We look for the strain along [0001] under uniaxial stress at which the birefringence of Al2GaN3 (P3m1) reaches 0.0196, within 0.0020, and answer this with PBEsol calculations in VASP. We restrict the search to 0, +1, +2 and +3 %, since the setup allows runs at these settings only.

Our first run uses 0 % and returns -0.0029.

Because the first run starts at the end of the available range and falls short of the target, the search continues only on the remaining side. Setting +1 % follows and yields 0.0087.

The last two runs define a straight line that meets the target at roughly +1.9 %. We take +2 %, the nearest available setting, and obtain 0.0207.

The search ends here: +2 % gives 0.0207, which meets the target.